We search 9 crystals of space group P2_1/m that contain nitrogen for one with an effective electron mass of 0.286 mₑ, within 0.040 mₑ. One candidate at a time is calculated with PBE in VASP 6.6.1.

Each candidate's band gap is known from earlier calculations. The values are:

\begin{tabular}{lr}
\hline
candidate & band gap (eV) \\
\hline
HfSiGeN4 & 2.2 \\
Hf2GeN4 & 1.5 \\
BaTeCNCl & 2.7 \\
BaSrZn2N2F2 & 1.4 \\
BaCNClO & 5.4 \\
BaCSNCl & 4.1 \\
KH2N & 2.1 \\
ScGaInN3 & 1.4 \\
SiGeSnN4 & 1.5 \\
\hline
\end{tabular}

To decide which candidate to try, we use what is known about crystals of space group P2_1/m that contain nitrogen. Earlier results show that those with a larger band gap mostly have a larger effective electron mass.

Starting with BaCSNCl, we obtain 1.306 mₑ. The result is above the target. The next choice is a crystal with a smaller band gap: BaSrZn2N2F2, at 1.4 eV. It gives 0.291 mₑ. The result lies within the tolerance around the target, which makes this crystal the answer to the search.